### Searching crystals of space group C2/m for a target formation energy

The target is a formation energy of −2.2312 eV/atom, with a tolerance of 0.1000 eV/atom. There are 13 crystals of space group C2/m to choose from. Each formation energy comes from a MACE-MPA-0 calculation in MACE.

Each candidate has a known mean nearest-neighbour distance from previous calculations. The table shows these values.

| candidate | mean nearest-neighbour distance (Å) |
|---|---|
| Hf4VCr2N7 | 2.15 |
| Nb3Ni8 | 2.59 |
| Mg3SnO4 | 2.12 |
| NaSb2 | 2.98 |
| ZrHfGe2O8 | 1.96 |
| SnPb5Se6 | 3.07 |
| SnPb5Te6 | 3.25 |
| TiTaMo2 | 2.71 |
| ScAlCu2O4 | 1.89 |
| Co3Ni3Pt2 | 2.58 |
| BaBiO3 | 2.30 |
| LiCu7O4 | 1.85 |
| Y4HfTi2SnO14 | 2.07 |

Earlier results for crystals of space group C2/m show a trend. Those with a larger mean nearest-neighbour distance mostly have a higher formation energy. This trend guides the choice of candidates.

The first crystal tried is NaSb2, with a formation energy of −0.1721 eV/atom. This lies above the target. Next is Mg3SnO4, whose mean nearest-neighbour distance is smaller, at 2.12 Å. Its result is −2.2226 eV/atom. The result is within the tolerance of the target. This crystal is the answer, found after two runs.